Question: what biaxial strain in the (010) plane gives MnGaFeAs (P2_1) a mean nearest-neighbour distance of 2.352 Å, within 0.001 Å? Runs at several settings with PBEsol in the unnamed plane-wave code answer it. Only the following settings can be run: 0, +0.75, +1.5 and +2.25 %.

The first run, at +1.5 %, gives 2.357 Å.

The value so far is too high. Since stretching a crystal usually moves its atoms apart, the next setting should lie on the side that corrects this, so the next run uses +0.75 %. It gives 2.354 Å.

The linear estimate from the last two runs is about +0.25 %. The nearest setting that can be used is 0 %. It gives 2.351 Å.

The result falls within the tolerance. No further runs are needed.